One candidate at a time, r2SCAN+rVV10 calculations in VASP give the electron affinity of 8 films with (10-10) faces, until one reaches 4.241 eV within 0.100 eV. The calculations use structures relaxed with PBEsol. Earlier calculations provide the band gaps below for the candidates.

```
candidate    crystal structure              film  band gap (eV)
AlN(10-10)            wurtzite            10.8 Å          3.122
SiC(10-10)           NiAs type             5.0 Å          0.252
LiBr(10-10)           wurtzite            14.3 Å          5.621
GaN(10-10)            wurtzite            11.0 Å          1.914
InN(10-10)            wurtzite            12.3 Å          0.341
Ge(10-10)             P6_3/mmc   6.9 Å, H-capped          1.151
MgO(10-10)            wurtzite            14.3 Å          3.444
SnC(10-10)            wurtzite  15.4 Å, H-capped          1.751
```

Among films with (10-10) faces, a larger band gap has mostly gone with a smaller electron affinity in earlier results. The search uses this as a guide.

1. The electron affinity of SiC(10-10), the first candidate, comes out as 5.741 eV.
2. This is too high, so a crystal with a larger band gap is next: SnC(10-10), at 1.751 eV. It gives 2.854 eV.
3. A straight line through the last two points meets the target at a band gap of about 1.031 eV, so Ge(10-10) (1.151 eV) is next. It gives 3.465 eV.
4. The last two results, joined by a straight line, point to a band gap of about 0.389 eV. The nearest candidate left is InN(10-10) (0.341 eV), which gives 4.937 eV.

Of the values computed in four runs, the one for InN(10-10) (4.937 eV) came closest. By those results and the search rule, the wanted crystal should have a band gap between 0.341 eV and 1.151 eV. No untried candidate falls there, so the search ends without a result.